Which of 14 crystals of three elements has a linear thermal expansion coefficient at 300 K of 6.5 ×10⁻⁶/K, within 0.5 ×10⁻⁶/K? To answer this, we calculate the linear thermal expansion coefficient at 300 K with PET-OMAD-S in UPET, one candidate at a time.

The following table shows the bulk modulus of the candidates, as found in earlier calculations.

| candidate | bulk modulus (GPa) |
|---|---|
| YScN2 (P3m1) | 139.05 |
| LaB2C2 (P4/mbm) | 162.01 |
| In2HgTe4 (I-4) | 22.91 |
| BaRh2P2 (I4/mmm) | 86.56 |
| Ga4SbAs3 (P3m1) | 58.43 |
| CaPd2P2 (Fmmm) | 119.65 |
| Al2SbP (R-3m) | 79.76 |
| LuZrRu2 (Heusler) | 159.85 |
| Sc4Sb3P (Pm-3m) | 72.67 |
| Sc3InB (Pm-3m) | 75.11 |
| GaInO3 (P6_3/mmc) | 178.70 |
| InAlN2 (Cm) | 160.48 |
| RbYS2 (R-3m) | 44.36 |
| B3Sb2As (Imm2) | 107.99 |

In earlier results for crystals of three elements, the bulk modulus and the linear thermal expansion coefficient at 300 K have mostly moved in opposite directions, so that a higher bulk modulus usually means a smaller linear thermal expansion coefficient at 300 K. We follow this pattern when choosing the next candidate.

1. Our first choice is CaPd2P2, and its linear thermal expansion coefficient at 300 K turns out to be 14.7 ×10⁻⁶/K.
2. This is above the target. A higher bulk modulus should help. GaInO3 has a bulk modulus of 178.70 GPa, and its result is 6.2 ×10⁻⁶/K.

With this result the search ends: this crystal is the one that was looked for.